I ask at which biaxial strain in the (001) plane the density of Si3C5 (P-43m) reaches 3.290 g/cm³, within 0.005 g/cm³, and answer this with PBE calculations in GPAW 26.7.0. I could only run calculations at -2.25, -1.5, -0.75 and 0 %, so the answer is restricted to these settings.

The initial run at 0 % gives a value of 3.221 g/cm³. At this point my result was too low. It is known that stretching a crystal usually lowers its density, so the next setting I chose was −1.5 %, and it yielded 3.291 g/cm³. This is close enough to 3.290 g/cm³ to meet the tolerance, and I stopped there. Interpolated between the runs, the exact value of 3.290 g/cm³ lies at about −1.479 %.